The question considered here is at which pressure the mean nearest-neighbour distance of Ti2TaPdSi4 (Pmmm) reaches 2.5304 Å, to within 0.0020 Å. It is answered by calculations with PBEsol in VASP. Calculations can be performed only at the following settings: 0, 5, 10 and 20 GPa.

The search begins at 0 GPa, where the value obtained is 2.5548 Å.
The next run uses 10 GPa and gives 2.5313 Å. This setting was chosen because the value so far was too high, and pressure usually brings the atoms closer together.
It agrees with the target of 2.5304 Å within the tolerance, which concludes the search.